The task is to find, among 9 crystals that contain selenium, a crystal with a transverse speed of sound of 2.0 km/s, within 0.1 km/s. Candidates are calculated one after another with PET-MAD-S 1.6+D3(BJ) in UPET. The table below lists the volume per atom of every candidate, taken from earlier calculations.

```
candidate,structure,volume per atom (Å³)
Bi2Sb2Te2Se3S,Cm,29.8
MgScSe2I,I-4m2,29.0
Cd2TeSe,R3m,31.4
Zn2CdHgSe4,R3m,25.5
Zn3Be2SeS4,R3m,17.8
Na8Se3S,Pm-3m,24.4
Hg3SeS2,P3m1,26.8
Ga2Cu2SeS3,C2,19.1
Zn7Se2S5,I-4m2,20.1
```

Since earlier results for crystals that contain selenium show that a larger volume per atom mostly comes with a lower transverse speed of sound, the candidates are chosen with this in mind. The first candidate is Cd2TeSe, and its transverse speed of sound comes out as 1.6 km/s. The value is below the target, which points to a smaller volume per atom. Accordingly, MgScSe2I (volume per atom 29.0 Å³) is calculated and gives 1.9 km/s. With this value the target of 2.0 km/s is met within the tolerance, and this crystal is taken as the one sought.